### Dependence of the density of CdPbTeSe (R3m) on pressure

This experiment determines, with PBEsol in GPAW, the pressure at which CdPbTeSe (R3m) has a density within 0.04 g/cm³ of 8.54 g/cm³. No setting other than 0, 1.5, 3, 4.5 and 6 GPa can be used in the runs.

Run 1, at 0 GPa, gives 7.97 g/cm³. The current result is too low. It is known that pressure raises the density, so the search moves to 3 GPa, where the value is 8.36 g/cm³. Drawing a straight line through the two latest results puts the target near 4.4 GPa, so the next run is at 4.5 GPa. It gives 8.53 g/cm³. The result agrees with the target of 8.54 g/cm³ to within the tolerance, so the search is complete after three runs.